**Finding a crystal with a given Debye temperature among crystals that contain barium**

In this example we search 9 crystals that contain barium for a Debye temperature of 487.20 K, allowing 10.00 K, and we calculate the Debye temperature of one candidate at a time with PBEsol in CP2K. From earlier calculations we already know the mean nearest-neighbour distance of each candidate, as listed in the following table.

| candidate | mean nearest-neighbour distance (Å) |
|---|---|
| BaSnO3 (cubic perovskite) | 2.2683 |
| BaSiO3 (cubic perovskite) | 2.0667 |
| BaTaO3 (cubic perovskite) | 2.2011 |
| Ba2ZrNbO6 (Fm-3m) | 2.2258 |
| BaGeO3 (cubic perovskite) | 2.1366 |
| BaCl2 (fluorite) | 3.1722 |
| KBaNbPbO6 (F-43m) | 2.2025 |
| BaSr2CaSb2O (I4mm) | 2.8253 |
| Ba3GaO (Pm-3m) | 2.9398 |

Earlier results for crystals that contain barium show that those with a larger mean nearest-neighbour distance mostly have a lower Debye temperature, and this guides our choice among the candidates. The search opens with BaSr2CaSb2O, whose calculated Debye temperature is 234.99 K. To raise the result, a candidate with a smaller mean nearest-neighbour distance is selected: Ba2ZrNbO6 (2.2258 Å), giving 525.18 K. By a linear estimate from the last two results, the target should lie at a mean nearest-neighbour distance of about 2.3043 Å. The candidate left that comes nearest is BaSnO3, with 2.2683 Å, and its result is 491.87 K. This crystal thus meets the target of 487.20 K within the tolerance, and the search is complete after three runs.